### Pressure required for a given mean nearest-neighbour distance of BaLiAs (P-6m2)

The target is a mean nearest-neighbour distance of 2.847 Å ± 0.002 Å for BaLiAs (P-6m2). The pressure is varied, and each setting is evaluated with PBEsol in GPAW 26.7.0. Of all conceivable settings, runs are possible only at 0, 0.5, 1 and 1.5 GPa.

An initial calculation at 0 GPa resulted in 2.881 Å. It is known that pressure usually brings the atoms closer together. Because the current value is too high, 1 GPa was chosen next, and it yielded 2.857 Å.

A straight line through the last two runs reaches the target at about 1.42 GPa. The nearest available setting, 1.5 GPa, gave 2.846 Å. With this result inside the tolerance, the search was concluded after three runs.